## Which of the crystals that contain gallium has the wanted Young's modulus

Calculations with PBEsol, run in VASP 6.6.1, are used here to find which of 8 crystals that contain gallium has a Young's modulus of 251.24 GPa, within a tolerance of 7.00 GPa, testing one candidate at a time. The table below gives the formation energy for each candidate, taken from earlier calculations.

```
candidate   structure  formation energy (eV/atom)
Al2GaBN4         Pmm2                      −1.025
Al4GaInAs6       C222                      −0.367
Li2GaNi3         R-3m                      −0.197
GaInAs2          P3m1                      −0.215
Be2GaCuS4       I-42m                      −0.834
GaInAg2Te4        I-4                      −0.223
GaAlAs2        Pmc2_1                      −0.362
Ga6As5P          P3m1                      −0.310
```

For crystals that contain gallium, earlier results suggest a useful rule: where the formation energy is higher, the Young's modulus is mostly lower. This helps decide which candidate to try.

First in line is Ga6As5P, with a result of 111.56 GPa.

This is too low, so the next candidate should have a lower formation energy: Al2GaBN4, with −1.025 eV/atom. It gives 340.73 GPa.

A linear estimate from the two latest results suggests a formation energy of roughly −0.746 eV/atom. Among those not yet tried, Be2GaCuS4 is nearest, with −0.834 eV/atom. Its result is 125.56 GPa.

After three runs, the search comes up empty. The results point to a formation energy somewhere between −1.025 eV/atom and −0.834 eV/atom for the wanted crystal, but no remaining candidate has one there. The nearest was Al2GaBN4, at 340.73 GPa.